Goal: find the biaxial strain in the (0001) plane that gives Ga8Se7S (P3m1) a strain normal to the plane of 0.623 %, to within 0.060 %. Method: PBE+D3(BJ) in VASP. The available settings are -1, -0.5, +0.5 and +1 %. No other values can be run.

We start at -0.5 %. The result is 0.315 %. The current result is too low. We know that a crystal that is stretched in a plane usually gets thinner across it. So we move to -1 %. The result there is 0.613 %. The tolerance is met, and no further run is needed.